The aim is to identify which of 12 films that contain magnesium has an ionisation energy of 8.31 eV, within 0.08 eV. The ionisation energy is calculated for one candidate at a time with r2SCAN in VASP 6.6.1. These calculations start from structures relaxed with a different method, PBEsol.

The following values of band gap were taken from earlier calculations on the candidates.

```
candidate        crystal structure                     film  band gap (eV)
MgSnO2(010)                 P2_1/m                    3.5 Å            2.2
MgZnPI(11-20)                 P3m1                    8.5 Å            2.1
KMg3In2Bi3(100)                  –   7 Å, In at the surface            0.3
CaMg2Sb2(0001)               P-3m1                    7.5 Å            1.8
MgGeO3(100)                   C2/m                    6.2 Å            4.2
KMg3Tl2Bi3(100)                  –   7 Å, Tl at the surface            0.5
MgZnHg3Te5(100)               Imm2                    9.1 Å            1.3
MgCdTeS(11-20)                   –   8 Å, Te at the surface            1.8
MgZnSe2(11-20)                   –  10 Å, Se at the surface            2.9
MgSiAs2(110)                 I-42d                    8.4 Å            1.1
MgCd3S4(010)                P2_1/m                    7.6 Å            0.9
Mg3Se2S(010)                Cmc2_1                   10.8 Å            3.4
```

The choice of candidates is guided by earlier results for films that contain magnesium, in which a larger band gap mostly goes with a higher ionisation energy. Starting with KMg3In2Bi3(100), a value of 4.64 eV was obtained. Being below the target, the result points to a larger band gap. For MgGeO3(100) (band gap 4.2 eV), the calculation gave 8.28 eV. The value falls within the tolerance, so the search was stopped at this crystal.